**Target band gap in crystals of space group R32: candidate search**

Search among 10 crystals of space group R32 for a band gap of 3.792 eV, within 0.200 eV. Method: PBE in the unnamed code, one candidate per run.

Volume per atom from earlier calculations, by candidate:

```
candidate   volume per atom (Å³)
RbBe2BO3F2                  13.2
Hg5Sn                       26.8
YAl2BiO6                    10.7
Zr3Mo3Bi2                   19.9
AlGaO3                       9.4
GaIn3O6                     12.4
NaBe2BO3F2                  11.2
LaSc2BiO6                   13.5
YScO3                       13.3
Zn5Sn                       18.7
```

Among crystals of space group R32, a larger volume per atom mostly goes with a smaller band gap, according to earlier results. The search uses this.

1. The search begins with YAl2BiO6, which gives 2.641 eV.
2. Below target. AlGaO3, whose volume per atom is smaller at 9.4 Å³, gives 3.772 eV.

This is the crystal that was sought. The search ends.